Among 14 crystals of space group P2_1/c, which one has a minimum direct gap of 5.290 eV to within 0.200 eV? I find out by calculating candidates one by one with r2SCAN+D3(BJ), in the unnamed plane-wave code. The following table collects the volumes per atom of the candidates, taken from earlier calculations.

| candidate | volume per atom (Å³) |
|---|---|
| H2SeC4N | 12.286 |
| ZnH6C2 | 9.257 |
| HgH6C2 | 10.485 |
| H4CN2O | 8.632 |
| H2C4SN | 11.494 |
| HC5SIO | 16.213 |
| H3CF | 8.864 |
| SiTe2 | 33.692 |
| As2Se3 | 26.172 |
| CdH6C2 | 10.008 |
| H3C8NOF2 | 10.007 |
| CaH6C2 | 8.983 |
| H11C19 | 10.198 |
| TeH4CN2 | 14.335 |

The choice is guided by a trend seen earlier for crystals of space group P2_1/c. Where the volume per atom is larger, the minimum direct gap is mostly smaller.

I start with As2Se3 and obtain 1.837 eV. The value falls short of the target. Next comes H2SeC4N, with a smaller volume per atom of 12.286 Å³, and it gives 2.948 eV. The result stays under the target, so the next candidate should have a smaller volume per atom. For H4CN2O, with 8.632 Å³, I get 5.269 eV. This is the crystal I was looking for.